Finding the biaxial strain in the (001) plane at which InP (zinc blende) reaches a target strain normal to the plane

At what biaxial strain in the (001) plane does InP (zinc blende) reach a strain normal to the plane of -2.165 %, within 0.200 %? Calculations with LDA in SIESTA can answer that, as follows. The set of settings is fixed at -2, -1, +1 and +2 %, and runs outside that set are not possible.

At +1 % the result is -1.128 %. Here it helps to recall that a crystal that is stretched in a plane usually gets thinner across it. The value is currently too high, so the next run uses +2 % and gives -2.279 %. This result is close enough to -2.165 %, and the search ends after two runs. Interpolated between the calculated points, the setting for exactly -2.165 % is roughly +1.90 %.